The aim here is to find the strain along [0001] under uniaxial stress at which the mean nearest-neighbour distance of GaInSbAs (R3m) comes to 2.558 Å, within 0.002 Å. Each step is a PBEsol+D3(BJ) calculation run in GPAW. Calculations are available only at 0, +1.5, +3 and +4.5 %, so the answer has to be one of these settings.

A first calculation at 0 % yields 2.527 Å. The value so far is too low. Since stretching a crystal usually moves its atoms apart, the next setting to try is +1.5 %, which gives 2.537 Å. Drawing a straight line through the last two results, we expect the target near +4.7 %. We therefore run at +4.5 %, the closest available setting, and obtain 2.558 Å. That is close enough to 2.558 Å, and the search stops after three runs.